## Search over biaxial strain in the (100) plane for a given in-plane stress of PdRuGe2 (Pmn2_1)

This part of the data set records a search for the biaxial strain in the (100) plane that brings the in-plane stress of PdRuGe2 (Pmn2_1) to -2.7 GPa, to within 0.4 GPa, using calculations with PBE in SIESTA 5.4.2. The settings available for runs are -1.5, -0.75, +0.75 and +1.5 %, and each run uses exactly one of them.

At +0.75 %, the starting point, the calculation yields 1.9 GPa.

The result up to here was too high. Given that more stretching needs more tensile stress, the appropriate next setting was -1.5 %, and it gave -4.0 GPa.

According to a linear estimate based on the last two runs, the target is reached at about -1.00 %. The nearest available setting is -0.75 %, where the result is -2.0 GPa.

No setting met the tolerance. -1.5 % and -0.75 % are neighbouring settings whose results lie on either side of the target of -2.7 GPa, but neither comes close enough. The closer of the two is -0.75 %, with -2.0 GPa, and a straight line between the two results reaches the target at about -1.01 %.

The table below lists every run described above in the order in which it was carried out.

\begin{tabular}{lr}
\hline
strain (\%) & in-plane stress (GPa) \\
\hline
0.75 & 1.9 \\
-1.5 & -4.0 \\
-0.75 & -2.0 \\
\hline
\end{tabular}